## Strain along [100] under uniaxial stress as a control on the volume per atom of Mg2Sc2AlGaO8 (Pm)

We sought the strain along [100] under uniaxial stress at which the volume per atom of Mg2Sc2AlGaO8 (Pm) reached 10.76 Å³ to within 0.01 Å³, using LDA calculations in VASP 6.6.1. The available runs covered -0.8, 0, +0.8 and +1.6 % and no other settings.

The search began at 0 %, with a result of 10.70 Å³. The value was too low. Since stretching a crystal usually gives it more volume, the next run used +0.8 %, which gave 10.73 Å³. A straight line through the last two runs reached the target at about +1.60 %. The nearest available setting was +1.6 %, which gave 10.76 Å³. This met the target of 10.76 Å³ within the tolerance after three runs in total.